A target estimated Vickers hardness among crystals that contain phosphorus

Target: an estimated Vickers hardness of 5.63 GPa, within 0.10 GPa. Candidates: 9 crystals that contain phosphorus. Each is calculated in turn with PET-OMat-S+D3(BJ), using UPET 0.3.1. Each candidate's formation energy, as found in earlier calculations, is given in the table.

| candidate | structure | formation energy (eV/atom) |
|---|---|---|
| In8As7P | R3 | -0.09 |
| Ga2InP3 | P3m1 | -0.30 |
| Ga3In2P5 | R3m | -0.28 |
| In2SbP | Pmn2_1 | -0.08 |
| Al2GaIn3P6 | P3m1 | -0.32 |
| AlGa2In3P6 | P3m1 | -0.29 |
| Al3In3As2P4 | Cm | -0.33 |
| Al5InP6 | C222 | -0.51 |
| AlP | R-3m | -0.30 |

Guide: among crystals that contain phosphorus, earlier results link a higher formation energy with a lower estimated Vickers hardness in most cases. The first candidate is In8As7P. Its estimated Vickers hardness comes out as 3.83 GPa. To raise the result, the next crystal has a lower formation energy: Al2GaIn3P6, -0.32 eV/atom, giving 5.64 GPa. The search is over: this is the crystal sought. Total: two runs.